To find the biaxial strain in the (001) plane at which LaAl2Co (Cmmm) attains a volume per atom of 20.360 Å³, within 0.020 Å³, we performed a series of PBE calculations with VASP. Since runs are possible only at 0, +1, +2 and +3 %, the answer is restricted to these values.

An initial calculation at 0 % yields 20.326 Å³. It is known that stretching a crystal usually gives it more volume. As the current result was too low, this pointed to +1 % as the next setting, and the run there gave 20.414 Å³. The search ended without a suitable setting. The results for the neighbouring settings 0 % and +1 % bracket the target of 20.360 Å³, but neither lies within the tolerance. The closer of the two is 0 %, at 20.326 Å³, and linear interpolation between them places the target at about +0.4 %.